Among 11 crystals of the Cu3Au type, a crystal with a maximum zone-centre phonon frequency without LO shift of 358.01 cm⁻¹ ± 4.00 cm⁻¹ is sought. Candidates are calculated one after another using UPET at the PET-OMat-S level. The mean atomic mass of each candidate is already known and is listed below.

```
candidate	mean atomic mass (u)
Ni3Pd	70.62
HfIr3	188.79
YAu3	169.95
V3Zn	54.55
VPt3	159.05
Ti3In	64.61
Mn3Si	48.22
FeCu3	61.62
Fe3Sn	71.56
Ni3Au	93.26
ScIn3	97.35
```

For crystals of the Cu3Au type, earlier results indicate that the maximum zone-centre phonon frequency without LO shift is mostly lower where the mean atomic mass is higher. The candidates are chosen on this basis.

Starting with VPt3, a value of 174.43 cm⁻¹ was obtained. To bring the value up, the next pick had a lower mean atomic mass. It was Mn3Si, whose mean atomic mass was 48.22 u, and the result was 358.72 cm⁻¹. The target is met by Mn3Si, at 358.72 cm⁻¹. The search required two runs.